The question is which of 10 crystals of four elements has a minimum direct gap of 4.47 eV, within 0.10 eV. The minimum direct gap is calculated one candidate at a time with revPBE+D3(BJ) in VASP. Structural relaxation was done separately, using PBE. The known mean atomic mass of each candidate is given in the following table.

| candidate | structure | mean atomic mass (u) |
|---|---|---|
| Cs2TlBiBr6 | Fm-3m | 115.86 |
| KBa4Bi3O | I4/mcm | 136.82 |
| AlGaCu2O4 | P-3m1 | 35.97 |
| Al2GaBN4 | Pm | 23.82 |
| NaLiAl2O4 | Pc | 18.49 |
| MgCdSeS | R3m | 61.94 |
| In2Cd3GeO8 | Cm | 54.82 |
| KBa4Sb3O | I4/mcm | 107.74 |
| KBa4P3O | I4/mcm | 77.48 |
| GaIn4As2P3 | I-4m2 | 77.18 |

Earlier results indicate a rule for crystals of four elements. Those with a higher mean atomic mass mostly show a smaller minimum direct gap. The search relies on this rule.

The search begins with GaIn4As2P3, which gives a minimum direct gap of 0.16 eV. This is too low. A crystal with a lower mean atomic mass is next: NaLiAl2O4, with 18.49 u. It gives 4.52 eV. This crystal meets the requirement. The search ends after two runs.